For IrO2 (rutile), we search for the thickness of a film with (100) faces that brings the mean nearest-neighbour distance to 1.9399 Å, accepting any result within 0.0020 Å. All runs use SevenNet-0 in SevenNet. Runs are available at 4.5, 6.7, 9 and 11.2 Å and at no other settings.

We begin at 9 Å and obtain 1.9480 Å. That is above the target. To learn which way to go we need a second point, and at 11.2 Å the result is 1.9565 Å. The direction was wrong. A run at 6.7 Å, on the other side, yields 1.9392 Å. That is within the tolerance, and the search stops here, after three runs in total.

The table below lists every run described above, in the order in which it was made.

\begin{tabular}{lr}
\hline
thickness (Å) & mean nearest-neighbour distance (Å) \\
\hline
9 & 1.9480 \\
11.2 & 1.9565 \\
6.7 & 1.9392 \\
\hline
\end{tabular}